Value of biaxial strain in the (001) plane giving a required volume per atom for Sr3Co2Cl2O5 (I4/mmm)

At which biaxial strain in the (001) plane does the volume per atom of Sr3Co2Cl2O5 (I4/mmm) reach 14.53 Å³, within 0.01 Å³? Calculations with PBEsol in VASP answer this. Runs are possible only at the following settings: -2, -1, 0, +1 and +2 %.

The search starts at +1 %, with a result of 14.62 Å³.
So far the result is too high, and because stretching a crystal usually gives it more volume, the search moves to 0 %: 14.53 Å³.
This meets the target within the tolerance. The search ends after two runs.